Let us ask at what biaxial strain in its plane the mean nearest-neighbour distance of Sb2TeSe2 (single layer) equals 2.939 Å, allowing a tolerance of 0.002 Å. The answer comes from calculations with PBE, made in GPAW. Only a discrete set of settings can be examined here, namely 0, +1.5, +3 and +4.5 %.

Starting at 0 %, we find 2.926 Å.

It helps here to recall that stretching a crystal usually moves its atoms apart. The value obtained so far is too low, so the next run uses +3 %, on the side this indicates, and yields 2.955 Å.

The last two runs, joined by a straight line, point to roughly +1.3 %. At +1.5 %, the nearest available setting, the result is 2.940 Å.

The result meets the target of 2.939 Å within the tolerance, which ends the search after three runs.

It is useful to see the whole sequence at once, and the table below gives each run in the order in which it was made.

| strain (%) | mean nearest-neighbour distance (Å) |
|---|---|
| 0 | 2.926 |
| 3 | 2.955 |
| 1.5 | 2.940 |